## Finding the biaxial strain in the (001) plane that gives Sr2HfTiO6 (Amm2) a target band gap

Runs with r2SCAN in VASP 6.6.1 are used to find the biaxial strain in the (001) plane at which the band gap of Sr2HfTiO6 (Amm2) equals 2.849 eV within 0.010 eV. Calculations are available only at the following settings: -1.5, 0, +1.5 and +3 %.

We start at 0 % and obtain 2.949 eV. The value is above the target, but the direction is not yet known, so we try -1.5 %. This gives 3.057 eV. From the last two runs, a linear estimate gives about +1.4 %. The closest available setting, +1.5 %, yields 2.855 eV. Here the result meets the tolerance, and the search ends.